To find the thickness of a film with (11-20) faces at which Cd4As2S (P3m1) had an electron affinity of 4.122 eV, within 0.050 eV, a series of r2SCAN calculations was run in the unnamed code. Before these calculations, the structures had been relaxed using PBEsol. Runs could be performed only at 4.4, 6.7, 8.9 and 11.1 Å.

The first run, at 4.4 Å, gave 3.343 eV.

At the outermost setting the value was too low. This left the settings on one side only, and of these 6.7 Å was taken next. It gave 3.989 eV.

The change had been in the right direction but too small, so 8.9 Å was tried next and gave 4.133 eV.

That value was close enough to 4.122 eV, and no further runs were made. In total the search took three runs.